Among 12 crystals of space group Amm2, which has a density of 11.280 g/cm³, within 0.300 g/cm³? To find out, we calculated the density of one candidate at a time with PET-OMAD-S in UPET.

For all candidates, the mean atomic mass is already known. The values are given in the following table.

```
candidate	mean atomic mass (u)
Na4Au2SeC	72.11
In4AsP3	78.39
PbTiO3	60.61
AlIn3Sb3As	101.46
Mg2ScCuS4	35.67
Zr2TiNbSi8	45.66
LuMgAgB6	41.33
Mo3B2C	53.58
Mg4TeSe2S	51.85
ZrHf3As3C	107.93
Zr3Zn4W3	108.67
VWB2	64.10
```

In earlier results for crystals of space group Amm2, the mean atomic mass and the density mostly rise together, so that a higher mean atomic mass goes with a higher density. We use this to pick candidates.

The first candidate is AlIn3Sb3As, whose density comes out as 5.354 g/cm³.

This is below the target, so we turned to Zr3Zn4W3, whose mean atomic mass of 108.67 u is higher. Its result is 11.006 g/cm³.

With this result, the crystal is identified after two runs.